A search of sheets that contain chlorine for a given energy above the bulk

Among 11 sheets that contain chlorine, one is to be found whose energy above the bulk equals 0.242 J/m² within a tolerance of 0.008 J/m². The candidates are calculated one after another, with PET-OMAD-S+D3(BJ) in UPET 0.3.1. Earlier calculations give the mean nearest-neighbour distance of the candidates, which is tabulated below.

```
candidate	form	mean nearest-neighbour distance (Å)
YCl3	2 layers	2.6155
AlClO	2 layers	2.0046
ZrTiN2Cl2	single layer	2.2074
CdCl2	2 layers	2.6145
YScCl6	2 layers	2.4895
MgCdCl4	single layer	2.5188
MgCl2	single layer	2.4857
ZnCl2	single layer	2.2635
Zn2NCl	4 layers	2.0257
ZrNCl	single layer	2.3122
MgCd2Cl6	3 layers	2.5215
```

The selection is guided by earlier results for sheets that contain chlorine, in which a larger mean nearest-neighbour distance mostly accompanies a lower energy above the bulk.

1. The search is begun with AlClO, for which 0.308 J/m² is obtained.
2. As the result is too high, ZrTiN2Cl2 is taken next, its mean nearest-neighbour distance of 2.2074 Å being larger. The calculation gives 0.453 J/m².
3. The rule of thumb is not followed by ZrTiN2Cl2, whose result lies further from the target. Factors other than the mean nearest-neighbour distance must therefore play a part, and the search is continued. Since the result exceeds the target, the next candidate should have a larger mean nearest-neighbour distance. YCl3 is chosen (2.6155 Å), and 0.240 J/m² is obtained.

This crystal meets the target within the tolerance, and no further candidates are examined after three runs.